Calculations with MACE-MPA-0 (MACE) were used to establish which biaxial strain in the (11-20) plane brings the volume per atom of La5YO9 (P3m1) to 16.301 Å³, with a tolerance of 0.020 Å³. At -1.5, -0.75, 0, +0.75 and +1.5 %, and at no other setting, runs could be performed.

The search begins at 0 %, where the result is 16.087 Å³. Given that stretching a crystal usually gives it more volume, and that the value so far is too low, the next setting is +0.75 %. It gives 16.198 Å³.

A linear estimate from the last two points puts the target near +1.45 %, so the next run is at +1.5 %, the closest available setting. It yields 16.315 Å³. The result meets the target of 16.301 Å³ within the tolerance, which ends the search.